The target is a density of 8.768 g/cm³ for TiTa2V5C4 (P3m1), within 0.030 g/cm³, and the variable to adjust is the biaxial strain in the (0001) plane. Each run was a calculation with PBE in SIESTA. The calculations were limited to the settings -4.5, -3, -1.5 and 0 %. Any answer therefore refers to one of these values rather than to a point in between.

The search began with a run at 0 %, giving 8.181 g/cm³. It is known that stretching a crystal usually lowers its density. As the result up to this point was too low, this pointed towards -1.5 %, which gave 8.370 g/cm³. A straight line through the last two runs reaches the target at about -4.7 %. The nearest available setting is -4.5 %, which gives 8.762 g/cm³. With 8.762 g/cm³ at -4.5 %, the target is met, and three runs were needed altogether.